# Target volume per atom of TaVO5 (Cmcm) and the corresponding pressure

Calculations with PET-OMAD-S in UPET 0.3.1 were used to find the pressure at which TaVO5 (Cmcm) attains a volume per atom of 14.734 Å³, within 0.070 Å³. Only the values 0, 2, 4 and 6 GPa can be sampled in the calculations.

A first run was made at 0 GPa and gave 15.987 Å³. Because pressure lowers the volume per atom, a value that is too high indicates on which side the next setting should lie. Accordingly, 2 GPa was tried, with a result of 15.290 Å³. A straight line through the last two runs reaches the target at about 3.6 GPa. The nearest available setting, 4 GPa, gave 14.873 Å³. Since the last step approached the target without reaching it, the setting was moved further, to 6 GPa, yielding 14.523 Å³. The search ended without a suitable setting. The target of 14.734 Å³ lies between the results for the neighbouring settings 4 GPa and 6 GPa, but neither is within the tolerance. The closer of the two is 4 GPa, with 14.873 Å³, and a straight line between the two results reaches the target at about 4.8 GPa.

The runs described above are listed in the following table in the order in which they were performed.

```
pressure (GPa)  volume per atom (Å³)
0                             15.987
2                             15.290
4                             14.873
6                             14.523
```